To find the biaxial strain in the (001) plane at which SrTiO3 (I4/mcm) attains a volume per atom of 12.210 Å³, within 0.030 Å³, we performed a series of PBE calculations with VASP. Since runs are possible only at -3.6, -2.4, -1.2 and 0 %, the answer is restricted to these values.

An initial calculation at −2.4 % yields 11.865 Å³.

It is known that stretching a crystal usually gives it more volume. As the current result was too low, this pointed to −1.2 % as the next setting, and the run there gave 12.042 Å³.

Drawing a straight line through the last two points suggests that the target is reached at roughly −0.1 %. At the nearest available setting, 0 %, the calculation yields 12.227 Å³.

The result is thus within the tolerance, and the search concluded after three runs in total.